**Finding a crystal with a chosen Young's modulus among crystals that contain hafnium**

Among 15 crystals that contain hafnium, we seek one whose Young's modulus equals 327 GPa within 10 GPa, evaluating the candidates one after another with MACE-MPA-0 in MACE 0.3.16.

Values of the volume per atom from earlier calculations are available for all candidates and appear in the table that follows.

| candidate | structure | volume per atom (Å³) |
|---|---|---|
| HfTiNb2N4 | P2/m | 10.821 |
| Zr7HfN8 | C2/m | 12.169 |
| ZrHf2SnO8 | C2/m | 11.117 |
| Li5HfAs2N | P4/mmm | 14.658 |
| Ba4Zr2HfSnO12 | P4/mmm | 15.089 |
| HfTaNbN3 | Cm | 11.051 |
| HfMoSi4 | P4/mmm | 14.355 |
| HfNbWC3 | P3m1 | 11.336 |
| ZrHf5N6 | C2/m | 11.747 |
| Hf2SiGeO8 | Cmm2 | 10.603 |
| Hf2NiPtSi2 | P2_1/m | 15.556 |
| CaHfSi2 | Amm2 | 19.343 |
| ZrHfSn2O8 | Pmmm | 12.850 |
| HfCo6Si3Ge3 | P-6m2 | 12.649 |
| HfTaAl4C5 | R3m | 11.636 |

Previous results for crystals that contain hafnium suggest that their Young's modulus mostly falls as the volume per atom rises, being lower where the volume per atom is larger. This relation guided which candidates were tried. For the first candidate, Ba4Zr2HfSnO12, the calculation gives 218 GPa. The result is below the target, so Zr7HfN8, with a smaller volume per atom of 12.169 Å³, is calculated next and gives 329 GPa. Since this result lies within the tolerance, the crystal is the one sought, and no further candidates were needed.